Matching a wanted volume per atom within crystals that contain hafnium: a computational search

We search 12 crystals that contain hafnium for one with a volume per atom of 12.32 Å³ (to within 0.30 Å³), calculating candidates one by one with SevenNet-0 in SevenNet 0.13.0.

The candidates and their known mean atomic mass are as follows.

| candidate | mean atomic mass (u) |
|---|---|
| HfO2 (Pca2_1) | 70 |
| ZrHf2SiO8 (Pmmm) | 50 |
| ZrHf5C2 (C2) | 126 |
| HfTaW (Imma) | 181 |
| Hf4CN (P2/c) | 123 |
| ZrHfCN (P2/m) | 74 |
| HfIrRu2O8 (Pmmm) | 58 |
| HfTiPb2O6 (I4/m) | 74 |
| HfTaC2 (P-3m1) | 96 |
| ZrHfPb2O6 (I4/m) | 78 |
| HfAl4C4 (P-3m1) | 37 |
| Hf2Co12P7 (P-6) | 61 |

Since earlier results for crystals that contain hafnium mostly pair a higher mean atomic mass with a larger volume per atom, we choose candidates accordingly.

1. HfIrRu2O8 comes first, and its volume per atom is 11.37 Å³.
2. The value is too low, and HfO2, having a higher mean atomic mass of 70 u, is therefore examined. It gives 11.24 Å³.
3. The result for HfO2 breaks the rule of thumb, a reminder that the mean atomic mass is not the only factor. The search continues. Since the value falls short, we try ZrHfPb2O6, whose mean atomic mass is higher at 78 u. It gives 14.40 Å³.
4. To bring the value down, the search moves to a lower mean atomic mass and takes ZrHfCN (74 u), which gives 12.44 Å³.

The search ends here, since this crystal is the one that matches 12.32 Å³.